### Which thickness of a film with (11-20) faces sets the band gap of LiScS2 (P-6m2) to a given value

Question: at what thickness of a film with (11-20) faces does the band gap of LiScS2 (P-6m2) reach 1.19 eV, within 0.04 eV? I answered this with PBEsol calculations in VASP. There are no runs outside 4.3, 8.7, 13 and 17.4 Å, so intermediate settings cannot be checked.

First run, at 13 Å: 1.36 eV. The value is above target. To find the direction, a second run at 4.3 Å gives 1.99 eV. Reversing direction to 17.4 Å gives 1.20 eV. That is within the tolerance of the target, so the search stops here after three runs.

All runs described above, in the order they were made:

```
thickness (Å),band gap (eV)
13,1.36
4.3,1.99
17.4,1.20
```